### Mean nearest-neighbour distance across crystals that contain boron: a search for a target value

We search among 12 crystals that contain boron for one with a mean nearest-neighbour distance of 2.313 Å within 0.020 Å, computing one candidate at a time with PET-OMat-S in UPET. Each candidate comes with a known mean atomic mass, as listed here:

```
candidate  structure  mean atomic mass (u)
AlB3Sb4         Amm2                  68.3
B4Sb2PN          R3m                  41.5
Sc2GaBN4        P3m1                  28.3
FeCuBC          Amm2                  35.6
NbFeB           Fmmm                  53.2
Ni2BC            P-1                  35.1
MnCuB8          C2/m                  20.5
Sc3In4BN8       P3m1                  44.8
B4SbP3         P-43m                  32.2
LiBS2            R3m                  20.5
Al2InB2N5        R3m                  26.0
Nb2B2SO7          Cm                  29.3
```

Among crystals that contain boron, a higher mean atomic mass mostly goes with a larger mean nearest-neighbour distance, according to earlier results. We use this to pick the next candidate.

We begin with MnCuB8 and find 1.784 Å. The result lies below the target. We move to a higher mean atomic mass and choose Sc3In4BN8 (44.8 u), which yields 2.032 Å. Too low. Next comes AlB3Sb4, with a higher mean atomic mass of 68.3 u. We obtain 2.350 Å. To lower the result, we pick NbFeB, whose mean atomic mass is lower at 53.2 u. The calculation gives 2.303 Å. This crystal is the one the search looks for, and the search ends after four runs.